The task is to find the strain along [001] under uniaxial stress that brings the band gap of SnO2 (rutile) to 1.51 eV, within 0.01 eV, with r2SCAN calculations in VASP. The crystal structures had been relaxed beforehand with PBEsol. No settings other than -2, -1, 0, +1 and +2 % were accessible to the calculations.

A first calculation at 0 % gives 1.58 eV. This is too high, and a single run does not show which way to go, so a second run is made at -2 %. It gives 1.73 eV.

By a linear estimate from the last two runs, the target lies at about +0.9 %. The nearest setting, +1 %, yields 1.51 eV. The search thus ends after three runs, the target of 1.51 eV being met within the tolerance.